The question is at which strain along [010] under uniaxial stress the mean nearest-neighbour distance of YSc2N3 (Cmcm) reaches 2.1583 Å, within 0.0004 Å. Calculations with PBE in the unnamed plane-wave code answer it. Runs are available only at -2.25, -1.5, -0.75 and 0 %.

At 0 %, the first run gives 2.1644 Å.

So far the result is too high. Because stretching a crystal usually moves its atoms apart, the search moved to -1.5 %. That run gave 2.1584 Å.

The search finished after two runs. The last result is within the tolerance.